**A target density among crystals that contain carbon**

We are looking among 15 crystals that contain carbon for one with a density of 7.1 g/cm³, give or take 0.3 g/cm³. Each candidate is calculated separately with PBEsol in VASP. This table gives the known mean atomic mass for every candidate.

```
candidate	structure	mean atomic mass (u)
Hf6GeSnC6	R3m	95.31
Si5SnC6	R3	27.60
HfVCN	P3m1	63.86
Be3GeC2	P6_3/mmc	20.61
HfMoCN	P-6	75.11
Ti3Mo3Si2C4	P3m1	44.64
Si9C	Cm	26.48
Zr2CO	P4/mmm	52.61
MgGaB2C2	Pmm2	23.28
WMoC	Pca2_1	97.27
Ge5Pb2C	P3m1	98.70
Na2Ni2CS	P4mm	34.57
HfNbAlC	P-3m1	77.60
Ti2WMoC2	P3m1	66.59
GeSn5C4	P3m1	71.42
```

Among crystals that contain carbon, a higher mean atomic mass has mostly gone with a higher density in earlier results. That guides which candidate we try.

The first calculation, for HfMoCN, gives a density of 10.7 g/cm³. Above the target, so a lower mean atomic mass is next: Ti3Mo3Si2C4 with 44.64 u. Result: 6.4 g/cm³. From the last two results, a straight line gives a mean atomic mass of about 49.60 u. Closest among the rest is Zr2CO at 52.61 u, which gives 7.2 g/cm³. That matches the target 7.1 g/cm³ within the tolerance, so this is the crystal we wanted.